Which of 13 crystals that contain selenium has a band gap of 0.881 eV, within 0.040 eV? The band gap is calculated with PBE0@PBE in GPAW, one candidate at a time. The geometries used here were relaxed with PBE+D3(BJ) first. Each candidate's mean atomic mass is already available. The table shows it:

```
candidate           mean atomic mass (u)
Bi3SbTe5Se (Cm)                    146.6
Hf5Se3S7 (P3m1)                     90.3
Sn4Se5S3 (P3m1)                     80.5
Sn3SeS5 (P3m1)                      66.2
Mo4Se7S (P3m1)                      80.7
WMo3Se3S5 (Pm)                      72.4
SeS (C2)                            55.5
Hf4Se3S5 (Cm)                       92.6
CdSbSe3 (C2/m)                      94.2
Bi4Se5S (Pm)                       126.3
Al2Ga5InSe8 (P3m1)                  71.8
Ga2TeSe (P3m1)                      86.5
GaInSe2 (P6_3mc)                    85.6
```

The choice is guided by earlier results. For crystals that contain selenium, a higher mean atomic mass mostly means a smaller band gap.

For the first candidate, Sn3SeS5, the band gap is 2.179 eV.

This is too high. The next candidate should have a higher mean atomic mass. Bi3SbTe5Se, at 146.6 u, gives 0.880 eV.

Its result lies within the tolerance of the target value, 0.881 eV. This crystal is the one sought.